We want to find the biaxial strain in the (001) plane at which Na3LiNb4O12 (C2) has an in-plane stress of -4.010 GPa, give or take 0.400 GPa. To find it, we run PBEsol in the unnamed code. Runs exist for -1.5, -0.75, +0.75 and +1.5 %. Those are the only settings we can pick from.

We start at +1.5 % and get 3.568 GPa. The current value is too high. It is known that more stretching needs more tensile stress. Following that, the next setting is -0.75 %, with a result of -1.885 GPa.

A linear estimate from the last two points puts the target near -1.63 %. So we go to -1.5 %, the closest available setting, and get -3.811 GPa. So the result falls within the tolerance, and the search is finished after three runs.